Using PBE calculations in GPAW, one crystal at a time, we look among 14 films that contain antimony for an ionisation energy of 5.03 eV, within 0.04 eV. The calculations were done on structures relaxed beforehand with a separate method, LDA. The table below lists, for each candidate, the band gap obtained in earlier calculations.

\begin{tabular}{lrrr}
\hline
candidate & crystal structure & film & band gap (eV) \\
\hline
Ga3SbAs2(10-10) & – & 10 Å, Sb at the surface & 0.25 \\
Ga2SbP(11-20) & – & 8 Å, Sb at the surface & 0.88 \\
Si15Sb2N18(0001) & – & 7 Å, Sb at the surface & 1.58 \\
ZnSnSb2(110) & I-42d & 4.4 Å & 0.48 \\
AlGaSbAs(11-20) & R3m & 4.1 Å & 1.49 \\
AlGa2Sb3(11-20) & P3m1 & 4.3 Å & 1.15 \\
Ga2SbAs(11-20) & – & 8 Å, As at the surface & 1.23 \\
GaBSbAs(11-20) & R3m & 3.8 Å & 1.18 \\
Al2Ga2In2SbAs5(11-20) & – & 8 Å, Sb at the surface & 1.02 \\
In3SbP2(110) & – & 12 Å, Sb at the surface & 0.42 \\
Al4SbAs3(10-10) & – & 14 Å, Sb at the surface & 0.67 \\
Ga4BiSbP2(11-20) & – & 8 Å, Bi at the surface & 0.83 \\
ZnCdSb3I(010) & Cc & 5.0 Å & 0.87 \\
LiZnSb(11-20) & P6\_3mc & 4.3 Å & 0.97 \\
\hline
\end{tabular}

To guide the choice, we use what earlier results for films that contain antimony show, namely that a larger band gap usually comes with a higher ionisation energy.

The first candidate is ZnCdSb3I(010), and its ionisation energy comes out as 4.15 eV. That falls short, so we pick a candidate with a larger band gap, namely Si15Sb2N18(0001) (1.58 eV), which yields 5.22 eV. If the last two results are joined by a straight line, the target falls at a band gap of about 1.45 eV. The remaining candidate closest to this is AlGaSbAs(11-20), with 1.49 eV, and we find 5.16 eV. From a linear estimate through the last two results, the target should lie at a band gap near 1.29 eV. Of the candidates still open, Ga2SbAs(11-20) at 1.23 eV is nearest. It gives 5.03 eV. This is the crystal we were looking for, and it took four runs to find it.